Candidates from crystals that contain rhodium with a prescribed Grüneisen parameter

This section describes a search among 11 crystals that contain rhodium for a Grüneisen parameter of 2.254 (tolerance 0.020). Candidates were calculated sequentially with PBEsol in VASP 6.6.1.

Each candidate's formation energy is already known from earlier calculations, and the values are tabulated as follows.

```
candidate           formation energy (eV/atom)
PdRh (P4/mmm)                             0.11
CaRh2P2 (I4/mmm)                         -1.04
Al3Co2Rh (P-3m1)                         -0.76
TaRh3 (Cu3Au type)                       -0.62
TiRh3 (Cu3Au type)                       -0.64
HfRh3 (Cu3Au type)                       -0.76
CaRh2Si2 (I4/mmm)                        -1.02
Al4Rh3Ir (Im-3m)                         -1.06
NbRh3 (Cu3Au type)                       -0.55
ZrRh3 (Cu3Au type)                       -0.70
NbAlRh2 (P4/mmm)                         -0.79
```

Previous results for crystals that contain rhodium show a general tendency for the Grüneisen parameter to be larger when the formation energy is higher, and candidates were chosen with this in mind.

The first candidate is CaRh2Si2, for which the Grüneisen parameter comes out at 1.480.

The result is under the target, so we moved to NbRh3, a crystal with a higher formation energy (-0.55 eV/atom). Its value is 2.243.

Its value matches the target of 2.254 within the tolerance, so this is the crystal being looked for.